Which biaxial strain in the (001) plane brings the band gap of Sr2HfTiO6 (P4/mmm) to 2.393 eV, within 0.008 eV, was established by successive PBE calculations with SIESTA. Before the calculations, the structures were relaxed with PBEsol. Only the settings -2, -1, 0, +1 and +2 % can be examined, as the runs are restricted to these values.

At 0 %, the initial run yields 2.459 eV. The result lies above the target. To find out which way to go, a further run at −1 % was performed, which gives 2.487 eV. A linear estimate based on the two most recent runs places the target near +2.4 %, so the next calculation is made at +2 %, the closest available setting. It yields 2.332 eV. The straight line connecting the two latest results crosses the target at about +0.8 %, and the nearest available choice, +1 %, gives 2.398 eV. That result falls within the tolerance, which brought the search to an end.